### Setting the biaxial strain in the (001) plane to match a wanted volume per atom for Zr2HfTiSi4 (Pm)

At what biaxial strain in the (001) plane does Zr2HfTiSi4 (Pm) reach a volume per atom of 16.40 Å³, to within 0.05 Å³? To find out, we run r2SCAN calculations in VASP at several settings. Calculations are possible at -3, -2, -1 and 0 %, and at no other settings.

At 0 %, the first calculation comes out at 16.77 Å³. We know that stretching a crystal usually gives it more volume. With the current value too high, the workflow steps to −2 % and obtains 16.28 Å³. Since the runs at −2 % and 0 % bracket the target, the next run is at −1 %, in between. The result is 16.53 Å³. No available setting meets the target. Neighbouring settings −2 % and −1 % bracket 16.40 Å³, yet both results fall outside the tolerance. Of the two, −2 % comes closest at 16.28 Å³, and linear interpolation puts the target near −1.5 %.